We determine the strain along [010] under uniaxial stress at which the mean nearest-neighbour distance of Si5Ge (C2/m) reaches 2.3525 Å within 0.0010 Å, using MACE-MPA-0 calculations in MACE. Runs are available at -4.5, -3, -1.5 and 0 % and at no intermediate values.

At −1.5 %, the initial calculation yields 2.3678 Å. Because stretching a crystal usually moves its atoms apart, a result that is too high points to −3 % as the next setting. This run gives 2.3597 Å.

Linear estimation from the last two points suggests about −4.3 %, so −4.5 % is run next, yielding 2.3523 Å. This lies within the tolerance of the target, so the search ends after three runs.